This search looks for the biaxial strain in the (001) plane that brings the minimum direct gap of NbAlPb2O6 (Pmm2) to 1.67 eV (tolerance 0.03 eV). Calculations use LDA in GPAW. The available settings are limited to -1.5, -0.75, 0, +0.75 and +1.5 %, and the answer must be sought among these.

At 0 % the first run comes out at 1.23 eV.

Below target. A second run at -1.5 % should show the direction. It gives 1.68 eV.

This falls within the tolerance of the target, and the search ends after two runs.

If we interpolate between the runs, the exact value of 1.67 eV falls at about -1.467 %.